This section determines the biaxial strain in the (001) plane at which the in-plane stress of YHg (CsCl type) reaches -1.68 GPa, within 0.20 GPa, using r2SCAN calculations in VASP. Calculations are available only at the settings -2, -1, +1 and +2 %.

The first run, at +1 %, gives 0.94 GPa. The value obtained so far is too high. Since more stretching needs more tensile stress, the next run uses -2 %, which gives -1.55 GPa. The target of -1.68 GPa is thereby met within the tolerance, and the search ends after two runs.